## Locating the pressure at which HfTi2O6 (C222) reaches a target mean nearest-neighbour distance

HfTi2O6 (C222): the pressure is sought at which the mean nearest-neighbour distance equals 1.831 Å within 0.001 Å. Runs use PBE in Quantum ESPRESSO 7.5. The available settings are limited to 0, 1, 2 and 4 GPa.

Run 1 at 0 GPa yields 1.835 Å. The result so far is too high, and pressure usually brings the atoms closer together. This points to 1 GPa, which gives 1.829 Å. The search stops with no accepted setting. The results for 0 GPa and 1 GPa, which are neighbouring settings, enclose the target of 1.831 Å, but both miss the tolerance. 1 GPa gives the nearest value, 1.829 Å. A linear estimate places the target near 0.7 GPa.